**Which of the crystals that contain arsenic has the wanted mean nearest-neighbour distance?**

Using PET-OMAD-S calculations in UPET 0.3.1, one crystal at a time, we look among 13 crystals that contain arsenic for a mean nearest-neighbour distance of 2.9936 Å, within 0.0400 Å.

We begin with the mean atomic mass, already known for each candidate and collected in the table.

```
candidate	structure	mean atomic mass (u)
NbAs2	C2/m	80.92
Hg2BiSbAs2	Pm	146.96
La4AsP3	Pm-3m	90.44
In3AsP2	P-3m1	80.22
YAsO4	I4_1/amd	37.97
Nb2SbAsO10	Pm	38.75
Ga4AsP3	P3m1	55.84
Ga2InAs3	Cm	79.84
B4AsN3	Pmm2	20.02
Ga2AsP	P2_1/m	61.34
Al7InAs3P5	Cm	42.71
B12Bi2SbAs3P6	Pm	45.00
AlGaSbAs	P3m1	73.35
```

Earlier results for crystals that contain arsenic show that those with a higher mean atomic mass mostly have a larger mean nearest-neighbour distance, and we use this to guide the choice among the candidates.

Beginning with NbAs2, we find 2.6019 Å. Since the result is too low, we choose La4AsP3, whose mean atomic mass of 90.44 u is higher. The calculation gives 3.0192 Å. We have therefore found the crystal we were looking for, after two runs in total.